Target: mean nearest-neighbour distance of 2.866 Å for W (bcc), within 0.020 Å. Setting to vary: share of W replaced by In. Calculations with PBE in VASP. Settings are limited to 0, 25, 50, 75 and 100 %. Other values cannot be run.

First run at 75 %: 3.044 Å. Too high. One run does not show which way to go. Second run at 25 %: 2.814 Å. The target sits between 25 % and 75 %. So 50 % next. Value: 2.874 Å. 2.874 Å at 50 %. Close enough to 2.866 Å. Search finished after three runs.